# Finding a crystal with a given band gap among sheets that contain selenium

Using PBEsol+D3(BJ) in GPAW, we look through 16 sheets that contain selenium one by one for a band gap of 0.6 eV, within 0.1 eV.

The table below lists the mean nearest-neighbour distance for each candidate, taken from earlier calculations.

```
candidate,form,mean nearest-neighbour distance (Å)
SbAsTe2Se,single layer,2.81
Sn3TeSeS4,single layer,2.60
In2TeSe,single layer,2.71
AlGaTeSe,single layer,2.50
Ga2TeSe,"turned 180°, Se over a hollow",2.49
SnPbSe2,single layer,2.74
BiSbTe2Se,single layer,2.94
BiSbTeSe2,"turned 180°, Se over Se",2.86
GaSe,"turned 180°, Se over Se",2.44
Ga2SeS,4 layers,2.39
AlGa5Te3Se3,single layer,2.50
Al2SeS,single layer,2.37
In2SeS,"turned 180°, S over Se",2.56
Sn3Se2S4,single layer,2.58
HgSnSe2,single layer,2.66
Al4Ga2Te3Se3,single layer,2.51
```

Previous results for sheets that contain selenium point to a trend: a larger mean nearest-neighbour distance mostly comes with a smaller band gap. The search follows this trend. A first calculation, for AlGa5Te3Se3, yields a band gap of 1.4 eV. The result is too high. Choosing a larger mean nearest-neighbour distance, we take SbAsTe2Se, whose mean nearest-neighbour distance is 2.81 Å, and get 0.6 eV. This crystal is the one sought, which ends the search after two runs.